# A search among crystals that contain tin for a specified minimum direct gap

This brief records a search among 12 crystals that contain tin for a minimum direct gap of 2.55 eV (tolerance 0.05 eV). Each candidate is calculated in turn with GPAW at the r2SCAN+D3(BJ) level. For each candidate, the mean nearest-neighbour distance has already been calculated. These values are as follows.

| candidate | structure | mean nearest-neighbour distance (Å) |
|---|---|---|
| PtSnSe4 | P2/m | 2.551 |
| SnSeS | R3m | 2.672 |
| GeSn3Se4S4 | P-3m1 | 2.596 |
| GeSn3Se8 | P-3m1 | 2.636 |
| MgSnO2 | I4mm | 2.049 |
| ZrSn2S6 | P-3m1 | 2.565 |
| SnS2 | Fd-3m | 2.567 |
| MoSnS4 | P-6m2 | 2.497 |
| SnSe2 | R-3m | 2.708 |
| HfSnSe2S2 | P-3m1 | 2.620 |
| SnSe2 | P6_3mc | 2.711 |
| ZrSn3Se8 | P-3m1 | 2.704 |

The selection is guided by a trend seen in earlier results for crystals that contain tin: those with a larger mean nearest-neighbour distance tend to have a smaller minimum direct gap.

MoSnS4 is calculated first. Its minimum direct gap is 1.21 eV.

The last value being too low, MgSnO2 follows, with a smaller mean nearest-neighbour distance of 2.049 Å. It returns 2.57 eV.

This crystal therefore meets the requirement, and the search concludes after two runs.